Screening crystals of four elements for a given maximum zone-centre phonon frequency without LO shift

I went looking among 13 crystals of four elements for one with a maximum zone-centre phonon frequency without LO shift of 237 cm⁻¹ (tolerance 20 cm⁻¹), running CP2K with PBE on one candidate after another.

The table below lists the volume per atom of each candidate, which I took from earlier calculations.

\begin{tabular}{lrr}
\hline
candidate & structure & volume per atom (Å³) \\
\hline
Ba2SnPbO6 & Fm-3m & 16.0 \\
Ca2CuAsO4 & P4/mmm & 13.1 \\
CsTlBrCl & P4mm & 44.2 \\
Ni3SnPbS2 & R-3m & 18.0 \\
CdHg2Te2Se & P3m1 & 35.0 \\
BaCaAsI & Pmm2 & 48.7 \\
BaGaGeH & P3m1 & 22.3 \\
Cs2AgAsCl6 & Fm-3m & 29.7 \\
CdSnTeS & R3m & 27.6 \\
LaTiSO2 & P4/mmm & 15.4 \\
RbCaInP2 & P-4m2 & 35.4 \\
Sr6SnPbO2 & Fm-3m & 28.6 \\
GaInSbN & P222\_1 & 22.7 \\
\hline
\end{tabular}

From what we already know about crystals of four elements, a lower maximum zone-centre phonon frequency without LO shift usually comes with a larger volume per atom. That guided the next pick. First up was BaGaGeH, at 1069 cm⁻¹. That was too high. I tried BaCaAsI next, with a volume per atom of 48.7 Å³, which is larger, and found 224 cm⁻¹. So this one fits, and I did not need to look further.